## Finding a suitable volume per atom among crystals of space group P4/mmm that contain sulfur

I wanted to find out which of 12 crystals of space group P4/mmm that contain sulfur had a volume per atom of 27.1 Å³, within 0.4 Å³. The candidates were calculated one at a time with rev-vdW-DF2 in VASP. The following table lists the candidates with their mean atomic mass, which did not need to be calculated.

```
candidate  mean atomic mass (u)
TiPbSO2                      64
Cd4Se3S                      90
AlAuS2                       72
Hg3SnS4                     106
SnPbSO2                      78
Cd4SeS3                      78
Pb4SeS3                     125
Pb4Se3S                     137
Cd3SnS4                      73
Cd2SeS                       84
Pb2SeS                      131
Ge2SeS                       64
```

The choice was guided by earlier results for crystals of space group P4/mmm that contain sulfur, in which a higher mean atomic mass was mostly found together with a larger volume per atom. The search began with Cd4Se3S. Its volume per atom came out as 22.5 Å³. To bring the value up, a candidate with a higher mean atomic mass was needed. The choice was Pb4SeS3, at 125 u, and its result was 27.2 Å³. Since this was close enough to 27.1 Å³, this crystal was the one looked for and the search ended after two runs.